We want to find the biaxial strain in the (010) plane at which Zn3HgSe4 (Pm) has a band gap of 0.58 eV, give or take 0.01 eV. To find it, we run PBEsol calculations in GPAW. The available settings are limited to -1.5, -1, -0.5 and 0 %.

The first calculation is done at 0 %. It comes out at 0.45 eV.

The value from the first run, made at one end of the range of settings, is too low. The remaining candidates all lie on one side of it. Taking -1 % next, we get 0.54 eV.

Drawing a straight line through the last two results, we expect the target near -1.44 %. We take the closest available setting, -1.5 %, and get 0.58 eV.

That is within the tolerance, so the search ends here.